Here the question is which crystal among 12 crystals of three elements reaches a formation energy of -2.4844 eV/atom, within 0.0800 eV/atom. We calculate the formation energy candidate by candidate with LDA in VASP 6.6.1. The following table shows the mean nearest-neighbour distance for each candidate, as obtained in earlier calculations.

```
candidate          mean nearest-neighbour distance (Å)
MnFeCo6 (P4/mmm)                                  2.39
AgBiO2 (P4mm)                                     2.26
CuPd2Sn (Heusler)                                 2.68
TaW3Si5 (Cm)                                      2.53
Hg2GeSe4 (Ama2)                                   2.47
GaIn3S4 (I-42m)                                   2.52
LiMg2Sn (Cm)                                      2.97
LiGa2Ni (Heusler)                                 2.49
GeSeS (P3m1)                                      2.47
YScN2 (I4_1/amd)                                  2.25
Zr2Mo3N5 (R-3m)                                   2.16
GaPO4 (P3_121)                                    1.58
```

We can guide the search with a trend seen in earlier results for crystals of three elements: where the mean nearest-neighbour distance is larger, the formation energy is mostly higher as well.

We start with AgBiO2, whose formation energy comes out as -0.8202 eV/atom.

The result lies above the target. Following the rule of thumb, we pick a crystal whose mean nearest-neighbour distance is smaller, namely GaPO4 (1.58 Å), and obtain -2.4566 eV/atom.

That makes this crystal the one sought, and no further candidates need to be checked.